We require a crystal, from 10 crystals of the CsCl type, whose density is 3.72 g/cm³ (tolerance 0.40 g/cm³). Each candidate is calculated in turn with VASP at the B3LYP level.

Known values of mean atomic mass for the candidates are as follows.

```
candidate  mean atomic mass (u)
TlCl                     119.91
NbSi                      60.50
SiF                       23.54
SiO                       22.04
AlRu                      64.03
WS                       107.95
TaTe                     154.27
AlFe                      41.41
TiSe                      63.42
PbTe                     167.40
```

The selection draws on earlier results for crystals of the CsCl type, in which a higher mean atomic mass has mostly been accompanied by a higher density.

Starting with NbSi, the density comes out at 6.19 g/cm³. The value exceeds the target. We therefore moved to SiF, whose mean atomic mass is lower at 23.54 u, and obtained 2.70 g/cm³. From the last two results, a linear estimate puts the target at a mean atomic mass of roughly 34.34 u. Among those left, AlFe is nearest with 41.41 u. It yielded 5.84 g/cm³. Outcome: no match found. The guiding rule, taken together with the results so far, places the mean atomic mass of the required crystal between 23.54 u and 41.41 u. No untried candidate lies in that interval. Closest result recorded: SiF, with 2.70 g/cm³.